Finding the pressure that gives VC (rock salt) a chosen volume per atom

For VC (rock salt), we search for the pressure that brings the volume per atom to 8.69 Å³, accepting any result within 0.02 Å³. All runs use PBEsol in VASP. Runs are available at 0, 3, 6 and 12 GPa and at no other settings.

We begin at 12 GPa and obtain 8.44 Å³.

The value obtained so far is too low. Since pressure lowers the volume per atom, the next run uses 3 GPa, which gives 8.66 Å³.

The result moved the right way but is still short of the target, so we go on to 0 GPa, which gives 8.74 Å³.

The search ends without a match. The target of 8.69 Å³ falls between the results of 0 GPa and 3 GPa, which are adjacent among the available settings, yet neither comes within the tolerance. Of the two, 3 GPa is closer, at 8.66 Å³, and linear interpolation puts the target near 1.9 GPa.